**Volume per atom of WTeS (Cm) as a function of strain along [100] under uniaxial stress**

Target: a volume per atom of 21.400 Å³ (tolerance 0.030 Å³) for WTeS (Cm), adjusted through the strain along [100] under uniaxial stress. Method: PBE+D3(BJ), the unnamed code. The computed settings are restricted to -2.4, -1.6, -0.8 and 0 %.

At 0 %, the first calculation yields 21.456 Å³. It is known that stretching a crystal usually gives it more volume. As the value so far is too high, the next run used -0.8 % and yielded 21.316 Å³. The target of 21.400 Å³ lies between the results for the neighbouring settings -0.8 % and 0 %, but neither is within the tolerance. The closest is 0 %, with 21.456 Å³. Linear interpolation between the two results reaches the target at about -0.32 %.